Finding the biaxial strain in the (0001) plane that gives HfSe2 (CdI2 type) a chosen volume per atom

At what biaxial strain in the (0001) plane does the volume per atom of HfSe2 (CdI2 type) reach 24.367 Å³, to within 0.050 Å³? We answer this with SevenNet-0+D3(BJ) calculations in SevenNet 0.13.0. Since calculations could be done at -1.5, -0.75, 0, +0.75 and +1.5 % only, the question must be answered among these values.

The first run, at 0 %, gives 24.100 Å³. At present the result is too low. We know that stretching a crystal usually gives it more volume, and this points towards +1.5 %. That setting gives 24.587 Å³. A linear estimate based on the last two results gives about +0.82 %. The closest setting available is +0.75 %, and there the result is 24.342 Å³. That is close enough to 24.367 Å³, and the search stops after three runs.